Target: a density of 7.528 g/cm³ for ZnGeN2 (R-3m), to within 0.020 g/cm³, by varying the biaxial strain in the (0001) plane. Calculations were done with PBEsol+D3 in GPAW 26.7.0. Calculations can only be run at the following settings: -3.6, -2.4, -1.2 and 0 %.

We started at 0 %, which gives 7.384 g/cm³. At this stage the value is too low. Given that stretching a crystal usually lowers its density, the next setting is -2.4 %, at 7.664 g/cm³. Drawing a straight line through the last two results suggests about -1.2 %. The nearest setting we can use is -1.2 %, giving 7.522 g/cm³. Close enough to 7.528 g/cm³, so the search is complete.